**Which strain along [001] under uniaxial stress gives ZrTa2 (I4/mmm) the uniaxial stress I wanted**

Here the goal is a uniaxial stress of -4.135 GPa for ZrTa2 (I4/mmm), to within 0.400 GPa, by adjusting the strain along [001] under uniaxial stress. I did the calculations with PBE in CP2K 2026.2. The only settings I can do runs at are -3, -1.5, +1.5 and +3 %.

At -1.5 % the first calculation gives -2.019 GPa.

The current value is too high. I went to -3 % because more stretching needs more tensile stress, and that run returned -4.123 GPa.

That meets the target within the tolerance, after two runs.